For Hf (hcp), we search for the share of Hf replaced by Ti that yields a density of states near the Fermi level of 0.881 states/eV per atom, allowing a deviation of 0.020 states/eV per atom. Each trial is a calculation with PBE in FLEUR. The structures used here were not relaxed with the same method but had been relaxed beforehand with PBEsol. For this question we are restricted to runs at 0, 25, 50, 75 and 100 %.

At 50 %, the initial run gives a value of 1.141 states/eV per atom. So far the value is above the target. To learn which way to go, we make a second run at 75 %, and it returns 1.177 states/eV per atom. The last step went the wrong way, so the next run is at 0 %, on the other side. It gives 0.869 states/eV per atom. This lies within the tolerance of the target, so the search ends here.